Searching among crystals that contain nickel for a chosen minimum direct gap

Among 10 crystals that contain nickel, the aim is one with a minimum direct gap of 1.82 eV, give or take 0.05 eV. The minimum direct gap is calculated with HSE06 in the unnamed code for one candidate after another. Before these calculations, the crystal structures had been relaxed with PBEsol. Already on hand for all candidates is the mean atomic mass, given below.

```
candidate     structure  mean atomic mass (u)
Ni2PBr            P-4m2                  57.1
HfNiSi     half-Heusler                  88.4
Ni2SbBr           P-4m2                  79.8
LuNiSb     half-Heusler                 118.5
NiO            P4_2/mmc                  37.3
TiNiGe     half-Heusler                  59.7
NiF2             rutile                  32.2
Ni2AsBr           P-4m2                  68.1
TiNiSn     half-Heusler                  75.1
TiNiSi     half-Heusler                  44.9
```

Previous results offer a hint for crystals that contain nickel: where the mean atomic mass is higher, the minimum direct gap is mostly smaller.

First up is NiO, with a result of 2.30 eV.

Above the target, then. Next in line is TiNiSi, chosen for its higher mean atomic mass of 44.9 u, and it gives 1.80 eV.

This is the crystal the search was looking for, found after two runs.